The question is this. Which of 9 crystals of space group P-3m1 has a minimum direct gap of 1.185 eV, within 0.060 eV? The minimum direct gap is calculated for one candidate at a time, with LDA+U in SIESTA 5.4.2. We already know the mean atomic mass of all candidates. It is listed below.

| candidate | mean atomic mass (u) |
|---|---|
| ScInCu2O4 | 43.9 |
| ScGaCu2O4 | 38.2 |
| AlInCu2S4 | 49.6 |
| AlInCu2Se4 | 73.1 |
| Sr2NiPtO6 | 52.5 |
| AlInCu2O4 | 41.6 |
| ScAlCu2O4 | 32.9 |
| AlGaCu2O4 | 36.0 |
| Ca2NiPtO6 | 43.0 |

For crystals of space group P-3m1, earlier results indicate that the mean atomic mass and the minimum direct gap tend to move in opposite directions. This informs which candidate to try.

The starting candidate is ScAlCu2O4. The value obtained is 2.585 eV.

This is too high. The next candidate should have a higher mean atomic mass. We take Sr2NiPtO6, with a mean atomic mass of 52.5 u. It gives 1.169 eV.

With this result the target is met. The search ends here.